The goal here is to find the thickness of a film with (110) faces at which GaP (zinc blende) has an electron affinity of 5.092 eV, within 0.040 eV. We answer this with PBEsol, using Quantum ESPRESSO. You may choose only among 5.8, 9.6, 13.5 and 17.3 Å, since no other settings can be run.

The search begins with a run at 13.5 Å, which gives 4.453 eV. The value is below the target. With only one run, the direction is not yet known, so we try 17.3 Å next, which gives 4.335 eV. The last step went the wrong way. So the next run is on the other side, at 5.8 Å, and gives 5.089 eV. That is close enough to 5.092 eV, and no further runs are needed.